Finding the pressure at which AlGaSe5 (I-4) reaches a target lattice parameter a

The task is to tune the pressure for AlGaSe5 (I-4) until its lattice parameter a is 7.2442 Å, give or take 0.0100 Å. Each run is an MS0 calculation in VASP 6.6.1. Runs are possible only at 0, 0.5, 1, 1.5 and 2 GPa.

Starting at 0.5 GPa gives 7.4052 Å. The current result is too high. We know that pressure usually shortens the lattice parameters. So we move to 1 GPa. The result there is 7.3361 Å.

A straight line through the last two runs reaches the target at about 1.66 GPa. The nearest available setting is 1.5 GPa. It gives 7.2868 Å. The last two runs define a straight line. It meets the target at roughly 1.93 GPa. At 2 GPa, the nearest setting, we get 7.2390 Å. Close enough. The search stops after four runs.

The table lists all runs described above, in the order they were made.

```
pressure (GPa)	a (Å)
0.5	7.4052
1	7.3361
1.5	7.2868
2	7.2390
```